The question here is at which biaxial strain in the (001) plane the mean nearest-neighbour distance of Ti4TaW3C4 (Cm) reaches 2.106 Å, within 0.001 Å. We answer it with PET-MAD-S 1.6 calculations in UPET. The settings we can run are 0, +1, +2 and +3 %, and those are the only ones available to us.

A first run at 0 % gives 2.100 Å.
Here the physics tells us where to go: stretching a crystal usually moves its atoms apart. Our value is too low, so we step to +2 % and get 2.112 Å.
The linear estimate from the last two runs is about +1.0 %. We take +1 %, the nearest setting we have, which gives 2.106 Å.
That is within the tolerance of the target, so the search ends here.